For LaCu2 (P6/mmm), we search for the pressure that gives a change in volume per atom of −4.5 % within 0.3 %. The runs use PBEsol in VASP. Calculations are available only at 1.5, 3, 4.5 and 6 GPa.

We start at 1.5 GPa. This gives −2.1 %. The search began at an end of the available settings. That result exceeds the target. The next candidate is 3 GPa, on the only side left. It yields −3.7 %.

The last step went the right way but not far enough. The next run, at 6 GPa, gives −6.9 %. The target lies between the results at 3 GPa and 6 GPa. The next run, at 4.5 GPa, gives −5.4 %. Between the neighbouring settings 3 GPa and 4.5 GPa, the result passes through the target of −4.5 %. Neither setting is within the tolerance. The nearest result is −3.7 % at 3 GPa. By linear interpolation, the target would be reached at about 3.7 GPa.